# Picking a crystal by lattice parameter a from among crystals of space group Ccce

Our goal is to find, among 12 crystals of space group Ccce, a crystal with a lattice parameter a of 6.33 Å, to within 0.04 Å. The lattice parameter a is calculated with PET-OMat-S in UPET 0.3.1, one candidate at a time. Here is the mean atomic mass of each candidate, known before the search starts.

```
candidate,mean atomic mass (u)
Al4Au,60.98
Mg4Pd,40.73
PtSn4,133.98
AuSn4,134.36
In4Au,131.25
CuSn4,107.68
In4Ni,103.59
IrSn4,133.41
PtSb4,136.42
Ga4Ag,77.35
Ga4Au,95.17
AuSi4,61.86
```

To choose the next candidate, we lean on earlier results for crystals of space group Ccce, which show that those with a higher mean atomic mass mostly have a larger lattice parameter a.

We begin with AuSi4. The calculation gives 5.59 Å.

With the value below the target, In4Au is tried next for its higher mean atomic mass of 131.25 u. The result is 6.53 Å.

Linearly, the last two results point to a mean atomic mass near 116.49 u. The closest candidate still open is CuSn4 at 107.68 u, which gives 6.33 Å.

This is the one, so we stop the search here.